# Share of Cu replaced by In as a control parameter for the mean nearest-neighbour distance of YCu (CsCl type)

Calculations at the SevenNet-l3i5 level with SevenNet were used to find the share of Cu replaced by In for which the mean nearest-neighbour distance of YCu (CsCl type) equals 3.164 Å to within 0.010 Å. Runs can be performed only at the settings 0, 25, 50, 75 and 100 %, and no intermediate values are accessible.

At 75 %, a value of 3.222 Å was obtained. As the result exceeded the target and one run does not indicate the direction, a second calculation was performed at 25 %, yielding 3.099 Å. A linear estimate from the previous two runs suggests 51 %. Accordingly, 50 % was chosen as the nearest available setting, yielding 3.169 Å. Agreement within the tolerance was thereby reached after three runs, and the search was ended.